To find the strain along [100] under uniaxial stress at which ScNbO4 (Cmmm) had a minimum direct gap of 3.774 eV, within 0.007 eV, a series of HSE06 calculations was run in VASP. Relaxation of the crystal structures had been carried out beforehand with PBEsol. The calculations were restricted to the settings -1.6, -0.8, 0, +0.8 and +1.6 %, and no other values were accessible.

A first run was made at +0.8 % and gave 3.721 eV. Too low a value had been obtained, and with only one run the direction was unclear. At +1.6 %, the second run gave 3.688 eV. Drawing a straight line through the last two results placed the target near -0.48 %. The closest setting available was -0.8 %, and it gave 3.787 eV. The runs at -0.8 % and +0.8 % lay on either side of the target, so 0 % was tried next. The result was 3.753 eV. Although the target of 3.774 eV fell between the results for the neighbouring settings -0.8 % and 0 %, both missed it by more than the tolerance. The best of them was -0.8 %, which gave 3.787 eV. A linear estimate put the target at about -0.49 %.